On the pressure needed for a given lattice parameter b in AlB5P3N3 (Amm2)

To find the pressure that brings the lattice parameter b of AlB5P3N3 (Amm2) to 2.785 Å within 0.001 Å, runs with PBE+D3(BJ) in VASP are made at several settings. Runs could be performed at 0, 1.5, 3 and 6 GPa and at no other settings.

The first run, at 0 GPa, gives 2.787 Å. Here the value was too high, and pressure usually shortens the lattice parameters. The next setting chosen on that basis was 1.5 GPa, giving 2.781 Å. No setting met the target. The neighbouring settings 0 GPa and 1.5 GPa bracket the target of 2.785 Å, but neither result falls within the tolerance. The closer of the two is 0 GPa, with 2.787 Å, and a straight line between the two results reaches the target at about 0.5 GPa.